This study addressed the pressure required for a density of 8.45 g/cm³ in RuSe2 (Pa-3), within 0.02 g/cm³. The density was calculated with PET-OMAD-S using UPET 0.3.1. Only the settings 0, 1.5, 3, 4.5 and 6 GPa were available for the calculations.

A first calculation was performed at 4.5 GPa and yielded 8.56 g/cm³. Because pressure raises the density and the last result was too high, the search proceeded to 1.5 GPa. This run gave 8.40 g/cm³.

Drawing a straight line through the last two points gave an estimate of about 2.4 GPa. The nearest available setting was 3 GPa, which gave 8.48 g/cm³. Although the target of 8.45 g/cm³ lay between the results for the neighbouring settings 1.5 GPa and 3 GPa, neither was within the tolerance, and the search therefore found no suitable setting. The best result was 8.48 g/cm³, for 3 GPa. Interpolating linearly between the two gave an estimate of about 2.4 GPa.